The mean nearest-neighbour distance of crystals of two elements and the choice of one crystal to match a target

We searched among 14 crystals of two elements for one with a mean nearest-neighbour distance of 3.05 Å, within 0.05 Å, calculating the mean nearest-neighbour distance of one candidate at a time with PBEsol+SOC in the unnamed code. Before any runs were made, the mean atomic mass of every candidate was available, and the table listed it.

| candidate | structure | mean atomic mass (u) |
|---|---|---|
| InGe | I-4m2 | 93.7 |
| Mg3Bi2 | P-3m1 | 98.2 |
| In2O | Pn-3m | 81.9 |
| GaGe | I-4m2 | 71.2 |
| LaB6 | Pm-3m | 29.1 |
| PtGe | I-4m2 | 133.9 |
| SnO2 | P4_2/nmc | 50.2 |
| CaB6 | Pm-3m | 15.0 |
| TlP | CsCl type | 117.7 |
| ZrO2 | P4_2/nmc | 41.1 |
| WO3 | ReO3 type | 58.0 |
| GaBi | zinc blende | 139.4 |
| Li2O | Pn-3m | 10.0 |
| BaSn3 | Cu3Au type | 123.4 |

Earlier data on crystals of two elements showed a higher mean atomic mass mostly paired with a larger mean nearest-neighbour distance. The next candidate was chosen with this in mind.

The first candidate was BaSn3, whose mean nearest-neighbour distance came out as 3.45 Å. Being too high, the result led to the choice of InGe, a crystal with a lower mean atomic mass of 93.7 u, which yielded 2.82 Å. A straight line through the last two results put the target at a mean atomic mass of about 104.5 u. Of the remaining candidates, Mg3Bi2 came nearest, at 98.2 u, and gave 2.96 Å. The last value fell short of the target, so TlP, with its higher mean atomic mass of 117.7 u, was calculated next, giving 3.02 Å. The result was within the tolerance of the target, which identified this crystal as the one sought.